The task is to find, among 11 crystals that contain hydrogen, one with an effective hole mass of 0.67 mₑ, within 0.08 mₑ. Candidates are calculated one after another with r2SCAN in VASP.

Earlier calculations provide the band gap of all candidates, listed here.

| candidate | structure | band gap (eV) |
|---|---|---|
| K2Na2H4SeS3 | Cm | 3.518 |
| GePbH2O4 | I-42d | 4.371 |
| CsHF2 | I4/mcm | 7.313 |
| Zn2SiH2O5 | Imm2 | 3.814 |
| KNaH2SeS | Pm | 3.214 |
| CsRbH2 | P4/mmm | 2.494 |
| ScH2F | P4/mmm | 2.675 |
| KYMgH6 | P3m1 | 2.344 |
| BaPH | R3m | 1.079 |
| KMgScH6 | P-6m2 | 1.479 |
| MgCdB4H16 | Cmm2 | 5.035 |

The choice is guided by earlier results for crystals that contain hydrogen, in which a larger band gap mostly goes with a larger effective hole mass.

Zn2SiH2O5 is the first candidate. Its result is 2.49 mₑ. The value is too high. KMgScH6, whose band gap is smaller at 1.479 eV, comes next and gives 0.70 mₑ. This crystal meets the target within the tolerance, and no further candidates need to be checked.